For GaAs (zinc blende), the biaxial strain in the (001) plane is adjusted until the calculated mean nearest-neighbour distance lies within 0.002 Å of 2.488 Å. All runs use GFN1-xTB in tblite 0.8.0. Only the settings -1.5, 0, +1.5 and +3 % can be computed.

A first calculation at 0 % returns 2.501 Å.

The setting -1.5 % is chosen next, since the value so far is too high and stretching a crystal usually moves its atoms apart. The calculation at -1.5 % gives 2.489 Å.

The deviation from 2.488 Å is within the tolerance. The search is complete after two runs.